## Biaxial strain in the (0001) plane and the density of GaIn3Se3S (P3m1)

The aim was to find the biaxial strain in the (0001) plane at which the density of GaIn3Se3S (P3m1) reached 5.277 g/cm³, within 0.010 g/cm³. Each run was a PBE+D3(BJ) calculation in the unnamed code. The settings open to the runs were limited to -1.2, 0, +1.2 and +2.4 %.

The starting point was 0 %, where the value came out as 5.193 g/cm³.

The last value was too low. The next setting, -1.2 %, was taken from the side indicated by the fact that stretching a crystal usually lowers its density, and the run gave 5.274 g/cm³.

Since this lay within the tolerance, the search was complete.